**Target mean nearest-neighbour distance: a search among crystals that contain titanium**

The question is which of 8 crystals that contain titanium has a mean nearest-neighbour distance of 1.6400 Å, within 0.0300 Å. We calculate the mean nearest-neighbour distance one candidate at a time with PBEsol in CP2K 2026.2.

Each candidate's mean atomic mass is known beforehand and is listed here.

| candidate | structure | mean atomic mass (u) |
|---|---|---|
| Ti2Zn | I4/mmm | 54 |
| TiTaN2 | P-3m1 | 64 |
| ZrTi3 | Cu3Au type | 59 |
| TiNi2RuSi8 | P2/m | 41 |
| Ti3PbB | Pm-3m | 72 |
| ZrHfTi2O8 | Imm2 | 41 |
| TiTaCo9W | P4mm | 79 |
| TiSi2O6 | C222 | 22 |

Among crystals that contain titanium, those with a higher mean atomic mass mostly have a larger mean nearest-neighbour distance as well, judging by earlier results. That shapes which candidate we try. We start with ZrTi3. Its mean nearest-neighbour distance is 2.9483 Å. Too high. Next is TiSi2O6, whose mean atomic mass is lower at 22 u, and it gives 1.6433 Å. This crystal fits the requirement, which wraps up the search after two runs.